### A wanted density for Al4CuPt (Cmmm) by adjusting the pressure

Sought: the pressure that brings the density of Al4CuPt (Cmmm) to 6.50 g/cm³, within 0.03 g/cm³. Each run uses PET-MAD-S 1.6 in UPET 0.3.1. The choice is limited to 0, 3, 6, 9 and 12 GPa, since calculations are possible at these settings and at no others.

The first run, at 0 GPa, gives 6.10 g/cm³.
It is known that pressure raises the density. Because the current value is too low, the next run used 3 GPa and obtained 6.25 g/cm³.
Drawing a straight line through the last two results puts the target near 8.0 GPa. The run at 9 GPa, the nearest setting, gives 6.51 g/cm³.
That result is within the tolerance, and the search stops after three runs.